## Which volume per atom gives Ge (fcc) the pressure I want

I wanted the volume per atom at which Ge (fcc) has a pressure of -4.4 GPa, to within 0.4 GPa. To find it, I ran PBEsol in VASP 6.6.1. Runs are possible at 17.032, 17.773, 19.995, 20.25 and 20.735 Å³ and at no other settings.

First run: 17.032 Å³, result 7.7 GPa.

The result so far is too high. Since a smaller volume means a higher pressure, I moved to 17.773 Å³, which gives 3.7 GPa.

The linear estimate from the last two points is about 19.27 Å³. I ran the closest available setting, 19.995 Å³, and got -4.5 GPa.

That is close enough to -4.4 GPa, so I ended the search here.

All runs mentioned so far, in the order I made them:

```
volume per atom (Å³)  pressure (GPa)
17.032                           7.7
17.773                           3.7
19.995                          -4.5
```